Screening crystals that contain tin for a target maximum zone-centre phonon frequency without LO shift

From a set of 12 crystals that contain tin, a crystal with a maximum zone-centre phonon frequency without LO shift of 409.78 cm⁻¹ is sought, with a tolerance of 10.00 cm⁻¹. The maximum zone-centre phonon frequency without LO shift is computed for one candidate at a time using PET-OMat-S in UPET.

The mean atomic mass is already known for each candidate and is listed in the following table.

| candidate | structure | mean atomic mass (u) |
|---|---|---|
| In2CuAg3Sn2 | Pm | 106.8 |
| PdPt2Sn6 | P-3m1 | 134.3 |
| Ta2ZnSn | Pmmm | 136.5 |
| Au3PdSn | P3m1 | 163.2 |
| Ag2AuSn | P-6m2 | 132.9 |
| MgSnTeSe | R3m | 87.4 |
| Ni3Cu2AuSn2 | Pm | 92.2 |
| SnC7 | Cm | 25.3 |
| Hf3Fe6Sn2C | P-3m1 | 93.3 |
| SiSn | Cm | 73.4 |
| Si3Sn5 | P-43m | 84.7 |
| Au5Pd3Sn8 | P-3m1 | 140.9 |

The selection of candidates is guided by earlier results for crystals that contain tin, in which a higher mean atomic mass mostly goes with a lower maximum zone-centre phonon frequency without LO shift.

The first candidate is MgSnTeSe, whose maximum zone-centre phonon frequency without LO shift comes out as 217.30 cm⁻¹.

Since the result falls short of the target, the next candidate should have a lower mean atomic mass. Si3Sn5, at 84.7 u, is selected and yields 317.01 cm⁻¹.

As the result is too low, a candidate with a lower mean atomic mass is taken next. For SiSn (73.4 u), the calculation gives 408.86 cm⁻¹.

This crystal is therefore the one sought, and the search ends after three runs.